### Setting the mean nearest-neighbour distance of SnC (P6_3mc) by means of shear strain between [1-100] and [11-20]

The task is to find the shear strain between [1-100] and [11-20] at which the mean nearest-neighbour distance of SnC (P6_3mc) reaches 2.1908 Å, within 0.0007 Å. Calculations with PET-OMat-S in UPET answer this. Calculations are available only at 0, +1.5, +3 and +4.5 %.

At 0 %, the first run gives 2.1998 Å.
The first run used an extreme setting. Its value was too high. Only settings on one side remain. The next run uses +1.5 %. It gives 2.1952 Å.
By a straight line through the last two results, the target lies at about +2.9 %. Of the available settings, +3 % is nearest. It yields 2.1909 Å.
The target of 2.1908 Å is reached within the tolerance. The search ends after three runs.